Target: a density of 13.80 g/cm³, within 0.30 g/cm³, among 12 crystals that contain bromine. Method: PBE in the unnamed plane-wave code, one candidate per run.

The following table lists the candidates with their mean atomic mass, which is known beforehand.

| candidate | mean atomic mass (u) |
|---|---|
| BeBr2 (fluorite) | 56 |
| Hf2SiBr (P6/mmm) | 116 |
| Ta3Br (Cu3Au type) | 156 |
| Rb2AlAuBr6 (Fm-3m) | 87 |
| W2Br2F (P6/mmm) | 109 |
| RbBr (Immm) | 83 |
| Lu2SiBr2 (P4mm) | 108 |
| Hf4Br (P4/mmm) | 159 |
| CrBr (rock salt) | 66 |
| KBeBr (P4/nmm) | 43 |
| HfSi3Br4 (Pm-3m) | 73 |
| Ag2BrCl (R-3m) | 83 |

The choice of candidates is guided by a trend seen in earlier results for crystals that contain bromine: where the mean atomic mass is higher, the density is mostly higher as well.

The first candidate is W2Br2F, with a density of 5.77 g/cm³. Since the value is too low, the next crystal should have a higher mean atomic mass. The choice is Ta3Br, at 156 u, and it yields 13.77 g/cm³. With this the search is complete. This crystal meets the target of 13.80 g/cm³ within the tolerance.